We look for a volume per atom of 20.9 Å³, within 0.7 Å³, among 12 crystals of two elements, calculating one candidate at a time with LDA in the unnamed plane-wave code. Each candidate's mean atomic mass is already available:

| candidate | structure | mean atomic mass (u) |
|---|---|---|
| BaO | rock salt | 76.7 |
| GaSb | Immm | 95.7 |
| SrTe | rock salt | 107.6 |
| PbC2 | I4/mmm | 77.1 |
| LaGa2 | P6/mmm | 92.8 |
| TiTe | rock salt | 87.7 |
| CdTe | rock salt | 120.0 |
| ReB2 | P6_3/mmc | 69.3 |
| Ba2F | R-3m | 97.9 |
| MoP | WC type | 63.5 |
| LaSc | NiAs type | 91.9 |
| Si7Ge | P-43m | 33.7 |

For crystals of two elements, earlier results suggest that the volume per atom is mostly larger when the mean atomic mass is higher. We let this guide the search.

We start with CdTe. Its volume per atom comes out as 26.1 Å³.

To come down, we choose SrTe, whose mean atomic mass is lower, at 107.6 u. Its result is 34.8 Å³.

The rule of thumb fails for SrTe: its result moved away from the target. The mean atomic mass is not the whole story, so we go on. Since the value is too high, the next candidate has a lower mean atomic mass: ReB2 with 69.3 u, giving 8.8 Å³.

From the last two results, a linear estimate gives a mean atomic mass of about 87.1 u. We take TiTe, the nearest remaining crystal at 87.7 u, and get 20.9 Å³.

That is close enough to the target of 20.9 Å³, so this crystal is the answer.